Which of 11 crystals that contain tin has a minimum direct gap of 0.529 eV, within a tolerance of 0.100 eV? To answer this, the minimum direct gap is computed for each candidate in turn with revPBE in GPAW. Prior to these calculations, the structures were relaxed with PBE.

The following table lists the candidates together with their mean atomic mass, which is already known.

```
candidate            mean atomic mass (u)
SnSiO4 (Cmmm)                        35.1
CaSnF6 (R-3)                         34.1
Ba2TiSnO6 (P4mm)                     53.7
SrAl2SnO6 (R32)                      35.6
SnSiO4 (C2)                          35.1
Sr2HfSnO6 (P4/mmm)                   56.8
Cs2SnPbI6 (P4/mmm)                  135.3
SnS (Pnma)                           75.4
Si4GeSn (Imm2)                       50.6
SnPb4Te4Se (Imm2)                   153.7
Cs2SnI4Br2 (I4/mmm)                 116.9
```

Earlier results for crystals that contain tin show that those with a higher mean atomic mass mostly have a smaller minimum direct gap, and this tendency guides the choice of candidates.

1. Starting with Sr2HfSnO6, the calculated minimum direct gap amounts to 3.481 eV.
2. This result is too high, so a crystal with a higher mean atomic mass is taken next: Cs2SnPbI6, whose mean atomic mass is 135.3 u. It gives 0.872 eV.
3. The last two results, taken along a straight line, suggest a mean atomic mass near 145.6 u. Among those not yet calculated, SnPb4Te4Se comes closest at 153.7 u. Its result is 0.551 eV.

The value lies within the tolerance of the target, and the crystal sought has been identified after three runs.